**Screening crystals that contain magnesium for a target elastic constant C33**

This search looks among 14 crystals that contain magnesium for one with an elastic constant C33 of 187.16 GPa, within 10.00 GPa. Candidates are calculated one by one with MACE-MPA-0 in MACE.

Earlier calculations report the volume per atom for all candidates. The values are collected in the following table.

| candidate | structure | volume per atom (Å³) |
|---|---|---|
| BaMgAsCl | P4/nmm | 28.89 |
| MgIn2GeO6 | P-6m2 | 12.32 |
| MgCu4O5 | R3m | 11.76 |
| Mg4PbAs2P2 | P4/mmm | 24.52 |
| MgZn4S5 | I-4 | 20.77 |
| LuMg2 | P6_3/mmc | 25.36 |
| Mg5ZnSe6 | P4/mmm | 20.59 |
| Mg2Cd4Se3S3 | P-3m1 | 21.24 |
| MgZn4O5 | R-3m | 10.08 |
| LiMgGa2Ge2 | P3m1 | 18.81 |
| MgBe3O4 | P3m1 | 8.29 |
| MgCl2 | I-42d | 33.54 |
| BaMgPCl | P4/nmm | 26.76 |
| Mg2Zn3Se5 | R3m | 25.11 |

Among crystals that contain magnesium, a larger volume per atom mostly goes with a lower elastic constant C33. This follows from earlier results and guides the search. We start with LuMg2, which gives 62.74 GPa. Since the value is too low, we move to a smaller volume per atom. The candidate is MgIn2GeO6 (12.32 Å³), which gives 164.87 GPa. The last two results, on a straight line, put the target near 9.47 Å³ in volume per atom. The nearest remaining candidate, MgZn4O5 (10.08 Å³), gives 299.49 GPa. A straight line through the last two results puts the target at a volume per atom of about 11.95 Å³. Of the candidates left, MgCu4O5 comes nearest, with 11.76 Å³. It gives 171.95 GPa. The search ends without a match. From the results so far and the search rule, the wanted crystal should have a volume per atom between 10.08 Å³ and 11.76 Å³. No untried candidate lies in that range. The closest result was that of MgCu4O5, at 171.95 GPa.